Which of 14 crystals that contain lithium reaches a band gap of 2.43 eV, within 0.10 eV? To answer this, the band gap is computed with HSE06 in VASP for one candidate at a time. Before these calculations, the crystal structures had been relaxed with a different method, PBE. The following table lists the known mean atomic mass of each candidate.

```
candidate     structure  mean atomic mass (u)
LiFePO4             I-4                  22.5
Li3PSeS3           Ama2                  28.4
Li2GaInO4        C222_1                  32.8
Li4AlGa2InO8         C2                  27.3
LiMnO2              P-1                  23.5
Li3Bi          P6_3/mmc                  57.4
Li2TiO3            C2/c                  18.3
CsLiTe2        P6_3/mmc                  98.8
Li2V3MnO8           R3m                  25.0
Li6CdCl8          Fm-3m                  29.2
NaLi2ZrCuSe4      P-42m                  56.4
LiLaTi2O6         I-42m                  33.8
Ba2NaLiPd2H6      P-3m1                  43.6
LiNbSO               Pm                  37.0
```

For crystals that contain lithium, a higher mean atomic mass has mostly been found together with a smaller band gap in earlier results. The search uses this to decide which candidate to calculate next.

For Li2V3MnO8, the first crystal calculated, the band gap is 1.74 eV. Since the result lies below the target, a crystal with a lower mean atomic mass is taken next: LiFePO4, at 22.5 u, which gives 3.71 eV. This is too high, so the next candidate should have a higher mean atomic mass. The choice is LiMnO2, whose mean atomic mass is 23.5 u, and it gives 3.63 eV. After three runs, the workflow stops without a crystal that meets the target of 2.43 eV. The results and the search rule both point to a mean atomic mass between 23.5 u and 25.0 u, but no candidate left untried lies there. Of the crystals computed, Li2V3MnO8 came nearest, with 1.74 eV.